The problem is to find the thickness of a film with (110) faces at which the minimum direct gap of LiCl (rock salt) reaches 5.714 eV, within 0.030 eV. Calculations with rSCAN in GPAW are used to answer it. The geometries were not optimized anew: they had been relaxed beforehand with PBEsol. The search is restricted to the settings at which runs can be performed, namely 5.4, 9, 12.6 and 16.1 Å.

We begin at 12.6 Å, which yields 5.816 eV. The result lies above the target. To learn in which direction to move, we make a second run at 16.1 Å and obtain 5.844 eV. The last step went in the wrong direction, so the next run is made on the other side, at 9 Å. It gives 5.711 eV. This value is close enough to 5.714 eV, and the search is complete after three runs.

The following table gathers the runs just described, arranged in the order in which they were performed.

```
thickness (Å)	minimum direct gap (eV)
12.6	5.816
16.1	5.844
9	5.711
```